### Biaxial strain in its plane and the mean nearest-neighbour distance of Nb2SeS3 (single layer)

At which biaxial strain in its plane does the mean nearest-neighbour distance of Nb2SeS3 (single layer) reach 2.5268 Å, within 0.0020 Å? MACE-MPA-0 calculations in MACE 0.3.16 are used to find out. Runs are available only at 0, +1.2, +2.4 and +4.8 %.

At 0 %, the starting point, the result is 2.5085 Å. The current value is too low, and stretching a crystal usually moves its atoms apart. This points to +1.2 % as the next setting. It gives 2.5170 Å. The last two results, joined by a straight line, point to about +2.6 %. We run the nearest available setting, +2.4 %, and obtain 2.5263 Å. This is within the tolerance, and the search ends.

The complete set of runs, in the order they were made, appears in the table below.

| strain (%) | mean nearest-neighbour distance (Å) |
|---|---|
| 0 | 2.5085 |
| 1.2 | 2.5170 |
| 2.4 | 2.5263 |